The goal is a minimum direct gap of 2.651 eV, within 0.005 eV, for Sr3HfTiO7 (I4mm). The setting to adjust is the biaxial strain in the (110) plane, and each run uses LAK in VASP. Before these calculations, the structures had been relaxed with another method, r2SCAN. The settings that can be run are -2, -1, 0, +1 and +2 %, and nothing in between.

At 0 %, the first run gives 2.727 eV.

At this point the result is too high, but one run cannot show the direction. A second run at -2 % yields 2.748 eV.

That moved away from the target. Turning to the other side, a run at +2 % gives 2.654 eV.

That is close enough to 2.651 eV to lie within the tolerance, so the search stops after three runs.

All the runs from this section are collected in the following table, in the order they were carried out.

```
strain (%)  minimum direct gap (eV)
0                             2.727
-2                            2.748
2                             2.654
```